The aim is to find the thickness of a hydrogen-capped film with (11-20) faces at which SiGe3 (P3m1) has an ionisation energy of 5.00 eV, to within 0.03 eV. The runs use PBEsol in VASP. Calculations can be done at 5.9, 7.9, 9.9 and 11.9 Å and at no other setting.

At 9.9 Å, the result is 4.51 eV. That falls short of the target. A second run at 7.9 Å should show the direction, and it gives 4.69 eV. That was the right way, though not far enough. A run further on, at 5.9 Å, gives 5.00 eV. That matches 5.00 eV within the tolerance, so no more runs are needed.

Here are the runs from this text, listed in order.

\begin{tabular}{lr}
\hline
thickness (Å) & ionisation energy (eV) \\
\hline
9.9 & 4.51 \\
7.9 & 4.69 \\
5.9 & 5.00 \\
\hline
\end{tabular}